# Hunting through crystals that contain selenium for a target minimum direct gap

Which of 13 crystals that contain selenium has a minimum direct gap of 0.582 eV, within 0.050 eV? I calculated the minimum direct gap with AM05 in SIESTA, one candidate at a time. I started from the known mean atomic mass of each candidate:

\begin{tabular}{lrr}
\hline
candidate & structure & mean atomic mass (u) \\
\hline
TlBiTeSe & C2/m & 155 \\
Pb2SeS & Pmm2 & 131 \\
Cd4Te3Se & Pm & 114 \\
ZnCdSe2 & P3m1 & 84 \\
Mg3HgSe2S2 & Cmm2 & 62 \\
Cd4Te3Se & Pmm2 & 114 \\
Mg3Cd4Se5S2 & R3m & 70 \\
Sc2Se3 & R-3c & 65 \\
Ge4Te2SeS & C2/m & 82 \\
MgZn3Te2Se2 & P3m1 & 79 \\
GeSe2 & I-42d & 77 \\
Cd4Te3Se & R3m & 114 \\
Mg2Zn3Se5 & R3m & 64 \\
\hline
\end{tabular}

In earlier results for crystals that contain selenium, a higher mean atomic mass is mostly paired with a smaller minimum direct gap. I used that pattern to decide which candidate to try.

The first candidate is Mg2Zn3Se5, and its minimum direct gap comes out as 1.649 eV. The result is above the target, so I picked Pb2SeS, whose mean atomic mass is higher at 131 u. It gives 0.329 eV. The value is too low, so the next candidate has a lower mean atomic mass: Cd4Te3Se (Pm), at 114 u, giving 0.615 eV. That meets the target of 0.582 eV, so this crystal is the one.